We want to find the biaxial strain in the (111) plane at which CdS (zinc blende) has a density of 5.03 g/cm³, give or take 0.01 g/cm³. The runs use LDA in SIESTA. The set of settings that can be run is fixed to -2.25, -1.5, -0.75 and 0 %.

We start at −2.25 % and get 5.11 g/cm³. We know that stretching a crystal usually lowers its density. With the current value too high, the workflow steps to −1.5 % and obtains 5.07 g/cm³. A straight line through the last two runs reaches the target at about −0.75 %. The nearest available setting is −0.75 %, which gives 5.03 g/cm³. So −0.75 % is the setting we were looking for, with a value of 5.03 g/cm³, found in three runs.